**Mg5Hg3SeS7 (P3m1): finding the biaxial strain in the (0001) plane that gives the wanted volume per atom**

The task: find the biaxial strain in the (0001) plane at which Mg5Hg3SeS7 (P3m1) has a volume per atom of 23.759 Å³, within 0.050 Å³. We use r2SCAN in VASP 6.6.1 for each run. The calculations can be done at -2, -1, 0, +1 and +2 %. No other settings are available.

We start at 0 %. The result is 24.319 Å³.

The last value was too high. Since stretching a crystal usually gives it more volume, the right move is toward -2 %. The result there is 23.789 Å³. The search ends here, after two runs, since this result meets the target within the tolerance.